Which of 11 crystals of three elements has a band gap of 0.785 eV, within 0.050 eV? We calculate the band gap one candidate at a time with WC in FLEUR MaX-R8.1. The crystal structures used here had been relaxed beforehand with a different method, PBEsol.

The table below gives the known mean atomic mass of each candidate.

<table>
<tr><th>candidate</th><th>mean atomic mass (u)</th></tr>
<tr><td>KLaO2 (P6_3/mmc)</td><td>52.5</td></tr>
<tr><td>La4Y2O9 (R3)</td><td>58.5</td></tr>
<tr><td>CdGeP2 (I-42d)</td><td>61.7</td></tr>
<tr><td>In2SbAs (P3m1)</td><td>106.6</td></tr>
<tr><td>Hg2TeS (P3m1)</td><td>140.2</td></tr>
<tr><td>Ni8Pd3Pt (C2/m)</td><td>82.0</td></tr>
<tr><td>Al4As3P (P-4m2)</td><td>45.5</td></tr>
<tr><td>RuPbO3 (cubic perovskite)</td><td>71.3</td></tr>
<tr><td>SrIn2H2 (P-3m1)</td><td>63.9</td></tr>
<tr><td>In2SeS (Pmn2_1)</td><td>85.2</td></tr>
<tr><td>Ga2AsP (P3m1)</td><td>61.3</td></tr>
</table>

Among crystals of three elements, a higher mean atomic mass has mostly gone with a smaller band gap in earlier results, which helped direct the search.

The first calculation, for SrIn2H2, yields 0.000 eV. Since the result lies below the target, we turn to a crystal with a lower mean atomic mass, namely Al4As3P (45.5 u), which yields 1.224 eV. From the last two results, a linear estimate suggests a mean atomic mass of about 52.1 u. Among the remaining crystals, KLaO2 (52.5 u) lies nearest and gives 1.325 eV. Against the rule of thumb, the step to KLaO2 moved the result away from the target. The mean atomic mass is therefore not all that matters, and we carry on. Since the result lies above the target, we turn to a crystal with a higher mean atomic mass, namely Ga2AsP (61.3 u), which yields 0.806 eV. This is the crystal that was sought, and the search ends here.